The search seeks, among 14 crystals of space group Imm2, one with a maximum zone-centre phonon frequency without LO shift of 326.38 cm⁻¹ to within 20.00 cm⁻¹, calculating each candidate in turn with r2SCAN in the unnamed code. From earlier calculations, the candidates have the following volumes per atom.

| candidate | volume per atom (Å³) |
|---|---|
| Ga2Se2S | 24.31 |
| Al2Ga3As5 | 22.81 |
| Ga2InN3 | 12.64 |
| Ga2InAs3 | 24.54 |
| GaIn4Sb2P3 | 28.08 |
| ScGa2N3 | 12.35 |
| Ga2InP3 | 21.95 |
| W4Si3Ge5 | 14.44 |
| NbMoN2 | 10.45 |
| ZnCd2Te3 | 32.88 |
| Ga5As4P | 22.22 |
| GaIn2N3 | 14.07 |
| Sr2Ca2Sb2O | 28.37 |
| Zn2CdSe3 | 24.60 |

Earlier results for crystals of space group Imm2 show that those with a larger volume per atom mostly have a lower maximum zone-centre phonon frequency without LO shift, which guides the choice of candidates.

The first calculation, of Ga2InN3, yields 665.23 cm⁻¹. The value is too high. GaIn4Sb2P3 is calculated next, because its volume per atom of 28.08 Å³ is larger. The result is 314.31 cm⁻¹. This crystal is therefore the one sought, and the search ends.